The task: find the pressure at which the change in volume per atom of GaIn5Sb6 (P3m1) comes to −5.83 %, within 0.60 %. The runs use PET-OMAD-S+D3(BJ) in UPET 0.3.1. We may pick from 2, 4, 6 and 8 GPa. No other setting can be run.

First try: 4 GPa. This gives −6.94 %. Too low, then. With one run, the direction is not yet clear. We try 8 GPa next and get −11.87 %. That step went the wrong way. So 2 GPa, on the other side, comes next. It gives −3.82 %. No setting meets the tolerance. The target of −5.83 % lies between the results for 2 GPa and 4 GPa, which are neighbours. Neither is close enough. The closest is 4 GPa, with −6.94 %. A straight line between the two results reaches the target at about 3.3 GPa.